Problem: which of 13 crystals that contain rubidium has a volume per atom of 37.624 Å³, within 0.900 Å³? The volume per atom is calculated with PBEsol in GPAW, one candidate at a time.

Known in advance for every candidate: the mean atomic mass.

| candidate | structure | mean atomic mass (u) |
|---|---|---|
| RbZnBr3 | P6_3/mmc | 78.1 |
| Rb2GeSnIBr5 | Pmmm | 88.9 |
| RbNaPtI6 | F-43m | 118.3 |
| Rb2ZnNiCl6 | P-3m1 | 50.8 |
| RbKBrF | Pmmm | 55.9 |
| Rb2CdI3Cl | Immm | 99.9 |
| RbYS2 | R-3m | 59.6 |
| Rb2GaAuBr6 | Fm-3m | 91.7 |
| Rb2MnTe2 | Ibam | 96.2 |
| RbYCdAs2 | Cmc2_1 | 87.3 |
| RbMn2AsSe | I-4m2 | 69.8 |
| RbI | rock salt | 106.2 |
| Cs2Rb | Fmmm | 117.1 |

Within crystals that contain rubidium, earlier results show that candidates with a higher mean atomic mass mostly have a larger volume per atom. The next candidate is chosen accordingly.

1. RbZnBr3 is calculated first and gives 29.465 Å³.
2. Since the value is below the target, we move to a higher mean atomic mass and take Rb2GeSnIBr5, whose mean atomic mass is 88.9 u. The result is 36.283 Å³.
3. Fitting a straight line to the last two results gives a mean atomic mass of roughly 91.0 u. Of those left, Rb2GaAuBr6 (91.7 u) is nearest, and its value is 30.053 Å³.
4. For Rb2GaAuBr6, the value moved away from the target. This shows that the mean atomic mass is not the only factor. We continue. Since the value is below the target, we move to a higher mean atomic mass and take Rb2MnTe2, whose mean atomic mass is 96.2 u. The result is 38.303 Å³.

The tolerance is met, and the search ends with this crystal.